The question is at which biaxial strain in the (010) plane the volume per atom of NbMo3C2N2 (Pm) comes to 10.420 Å³, within 0.020 Å³. It is settled by PET-MAD-S 1.6 calculations run in UPET 0.3.1. We can run at -2.4, -1.6, -0.8 and 0 %, nothing in between.

Run one is at 0 % and gives 10.631 Å³.

Current result too high, and stretching a crystal usually gives it more volume, so the search moves to −1.6 %. Result: 10.420 Å³.

This is within the tolerance, so the search ends.